Selecting among crystals that contain gold by longitudinal speed of sound

Among 12 crystals that contain gold, one with a longitudinal speed of sound of 1.8 km/s, within 0.1 km/s, is wanted. Calculations with PET-MAD-S 1.6 in UPET treat one candidate at a time.

The following table gives the volume per atom of the candidates. The values come from earlier calculations.

```
candidate    structure  volume per atom (Å³)
Al2CuAu           P3m1                  15.2
GaInAu2S6           P1                  22.9
InAg7Au2Sn2       Amm2                  19.3
Ag2AuSb          P-3m1                  20.0
InAu2Pd         P4/mmm                  17.5
BaLaAuSi3         Amm2                  24.1
ZnCuAu            Imma                  15.5
Cs3RbAu4         Im-3m                  37.5
AuPb4             Ccce                  29.6
Cu3Au2PdSn6         R3                  20.4
CdAuSn2          P-3m1                  25.1
Cu3AuSn4         P-3m1                  19.7
```

Among crystals that contain gold, a larger volume per atom has in earlier results mostly gone together with a lower longitudinal speed of sound. The search draws on this tendency. We begin with CdAuSn2, which gives 2.9 km/s. The next candidate, Cs3RbAu4, has a larger volume per atom of 37.5 Å³, since the last result was too high. It gives 1.8 km/s. With this result the target is met within the tolerance. This crystal is the answer, and the search took two runs.